This search looks for the strain along [1-100] under uniaxial stress that gives MoAsF (R3m) a band gap of 1.052 eV. The tolerance is 0.004 eV. Each run uses rVV10 in VASP 6.6.1. Only 0, +0.75, +1.5 and +2.25 % can be used. Other settings are not available for runs.

The search starts at +1.5 %. The result is 1.081 eV.

The value is above the target. One run does not show which way to go. So a second run is made at +2.25 %, giving 1.053 eV.

That is close enough to 1.052 eV. No further runs are needed.